Using the unnamed code with PBEsol, we looked for the share of Ag replaced by Au at which La3Ag4Sn4 (Immm) attains a volume per atom of 24.359 Å³, accepting results within 0.008 Å³. Runs are available at 0, 25, 50, 75 and 100 % and at no other settings.

The first run, at 50 %, gives 24.288 Å³. This is too low. We needed a second point to see which direction helps and chose 25 %, which gives 24.340 Å³. We are closer now but not there yet, so we went on to 0 % and found 24.382 Å³. None of the settings gives a result within the tolerance. The target, 24.359 Å³, falls between the results for 0 % and 25 %, which sit next to each other in the list. Of these, 25 % comes closer, with 24.340 Å³, while a straight-line estimate between the two gives about 14 %.